For AlHO2 (Pmn2_1), the biaxial strain in the (001) plane is sought at which the band gap equals 9.180 eV within 0.050 eV. The search uses G0W0@PBE as implemented in VASP. Structural relaxation was carried out separately, with PBEsol, before the present calculations were run. It should be borne in mind that the workflow permits runs at -1.5, 0, +1.5 and +3 % alone.

Starting at 0 % yields 8.876 eV.

This is below the target, and a single run does not show which way to move, so a second run is made at -1.5 %. It gives 9.182 eV.

This falls within tolerance, so the search is complete after two runs.